Selection of crystals that contain silicon by minimum direct gap

Which of 14 crystals that contain silicon has a minimum direct gap of 3.67 eV, within 0.20 eV? The minimum direct gap is calculated for one candidate at a time with TPSS in Quantum ESPRESSO. The crystal structures had been relaxed with PBEsol before these calculations. The mean atomic mass is available for all candidates before the search. The list follows.

| candidate | mean atomic mass (u) |
|---|---|
| HfSiC2 (Cm) | 57.6 |
| Y3Si6N11 (P4bm) | 29.5 |
| SiC (zinc blende) | 20.0 |
| RuSi (P2_13) | 64.6 |
| HfSiO4 (Cmmm) | 45.1 |
| Na2SiO3 (Cmc2_1) | 20.3 |
| ZrSiC2 (Cm) | 35.8 |
| MgSiN2 (I-42d) | 20.1 |
| K2SiO3 (Cmc2_1) | 25.7 |
| SiC (wurtzite) | 20.0 |
| TiSi3C4 (P3m1) | 22.5 |
| FeSi (P2_13) | 42.0 |
| SiC (P3m1) | 20.0 |
| ZrSiC2 (P6_3mc) | 35.8 |

The choice is guided by earlier results for crystals that contain silicon. In these, a higher mean atomic mass mostly comes with a smaller minimum direct gap.

RuSi is calculated first. It gives 0.36 eV. The result is below the target. The next candidate should have a lower mean atomic mass. ZrSiC2 (Cm), at 35.8 u, gives 0.44 eV. This is too low. A crystal with a lower mean atomic mass is next: SiC (zinc blende), with 20.0 u. It gives 4.62 eV. The last two points, joined by a straight line, reach the target near a mean atomic mass of 23.6 u. TiSi3C4 is the nearest candidate left (22.5 u). It gives 1.45 eV. The value falls short. Moving to a lower mean atomic mass, the next candidate is MgSiN2 (20.1 u). It gives 3.78 eV. This crystal is the match. The search took five runs.